Adjusting share of Sb replaced by As to reach a target density in AlGa2InSb4 (Cm)

Goal: find the share of Sb replaced by As at which the density of AlGa2InSb4 (Cm) equals 5.08 g/cm³ to within 0.01 g/cm³. Method: r2SCAN calculations in VASP. For this question, the set of allowed settings is fixed: 0, 25, 50, 75 and 100 %.

The first run, at 50 %, gives 5.14 g/cm³. Too high. A single run does not say which way to change the setting, so the next run is at 25 %. It gives 5.18 g/cm³. Since the result moved the wrong way, we change direction and run at 75 %. The result is 5.08 g/cm³. The result meets the target of 5.08 g/cm³ within the tolerance. The search stops here.